Aim of this experiment: find, among 11 films that contain beryllium, one with a minimum direct gap of 1.680 eV (tolerance 0.100 eV). Method: PBEsol in VASP 6.6.1, one candidate after the other. The following table gives, for each candidate, the mean nearest-neighbour distance as found in earlier calculations.

```json
[
  {"candidate": "Mg3BeSi2(111)", "crystal structure": "–", "film": "15 Å, Be at the surface", "mean nearest-neighbour distance (Å)": 2.681},
  {"candidate": "Mg2BeSi3N6(110)", "crystal structure": "–", "film": "10 Å, Be at the surface", "mean nearest-neighbour distance (Å)": 1.764},
  {"candidate": "Be4CdSe5(100)", "crystal structure": "I-4m2", "film": "5.6 Å", "mean nearest-neighbour distance (Å)": 2.234},
  {"candidate": "Be3Te2O(110)", "crystal structure": "–", "film": "12 Å, O at the surface", "mean nearest-neighbour distance (Å)": 2.065},
  {"candidate": "BeTe(110)", "crystal structure": "–", "film": "12 Å, Te at the surface", "mean nearest-neighbour distance (Å)": 2.397},
  {"candidate": "MgBeSe2(11-20)", "crystal structure": "P3m1", "film": "5.8 Å", "mean nearest-neighbour distance (Å)": 2.267},
  {"candidate": "BeCd4Te3Se2(010)", "crystal structure": "Cm", "film": "8.6 Å", "mean nearest-neighbour distance (Å)": 2.518},
  {"candidate": "LiBeBO3(010)", "crystal structure": "P-1", "film": "7.9 Å", "mean nearest-neighbour distance (Å)": 1.491},
  {"candidate": "MgBeO2(11-20)", "crystal structure": "P3m1", "film": "13.5 Å", "mean nearest-neighbour distance (Å)": 1.683},
  {"candidate": "Mg4Be2Ge3(111)", "crystal structure": "–", "film": "11 Å, Be at the surface", "mean nearest-neighbour distance (Å)": 2.681},
  {"candidate": "BeSiAs2(110)", "crystal structure": "I-42d", "film": "11.3 Å", "mean nearest-neighbour distance (Å)": 2.258}
]
```

Previous results for films that contain beryllium suggest a rule we can use here: a larger mean nearest-neighbour distance mostly comes with a smaller minimum direct gap. We pick candidates accordingly.

We start with BeTe(110) and obtain a minimum direct gap of 2.091 eV. Too high. The next candidate should have a larger mean nearest-neighbour distance, so we take Mg3BeSi2(111), whose mean nearest-neighbour distance is 2.681 Å. Result: 0.875 eV. A straight line through the last two results puts the target at a mean nearest-neighbour distance of about 2.493 Å. Of the remaining candidates, BeCd4Te3Se2(010) (2.518 Å) comes nearest. It gives 1.594 eV. The search is complete: this is the crystal we were after, found after three runs.